**Finding the strain along [010] under uniaxial stress at which HfMoO5 (Pmn2_1) reaches a target minimum direct gap**

Using Quantum ESPRESSO with PBE, we search for the strain along [010] under uniaxial stress that gives HfMoO5 (Pmn2_1) a minimum direct gap of 0.745 eV, accepting any result within 0.004 eV of this value. Runs are available at -1.2, 0, +1.2 and +2.4 % and at no other setting.

A first calculation at 0 % gives a value of 0.772 eV.

Because the value is too high and the direction of the change is not yet known, a second calculation is carried out at −1.2 %, giving 0.780 eV.

The direction of the last step proved wrong, so a run on the other side, at +2.4 %, follows. It gives 0.696 eV.

The target lies between the results at 0 % and +2.4 %, so the next run is made at +1.2 %, between these two settings. It gives 0.742 eV.

That is close enough to the target, so the search stops at this point, having taken four runs.

If the runs are interpolated, the setting at which the value is exactly 0.745 eV comes to about +1.08 %.